So for YN (rock salt), we're looking for the strain along [110] under uniaxial stress where the volume per atom comes out at 13.85 Å³, within 0.02 Å³. The runs are LDA, done in CP2K 2026.2. We can't pick any setting we like. We can run at -4.5, -3, -1.5 and 0 %, and only there.

First run: 0 %. Result: 13.97 Å³. Our value is too high. Because stretching a crystal usually gives it more volume, the next step is -1.5 %. It gives 13.84 Å³. That is close enough to 13.85 Å³. The search is done after two runs. Between the runs, an interpolation puts exactly 13.85 Å³ near -1.38 %.